For HfO2 (Pbca), the share of Hf replaced by Zr is sought at which the volume per atom comes to 11.296 Å³ (within 0.020 Å³). Calculations with PBEsol in VASP 6.6.1 were used for this. The available settings are limited to 0, 25, 50, 87.5 and 100 %.

At 25 %, a value of 11.394 Å³ is obtained. Too high a value is obtained. To find the direction, a further run was made at 87.5 %, with a result of 11.617 Å³. As the last step moved away from the target, a run at 0 % on the opposite side was made. It yields 11.306 Å³. This falls within the tolerance, so the search is complete after three runs.

The runs are summarized in the following table, in chronological order.

```
share replaced (%)  volume per atom (Å³)
25                                11.394
87.5                              11.617
0                                 11.306
```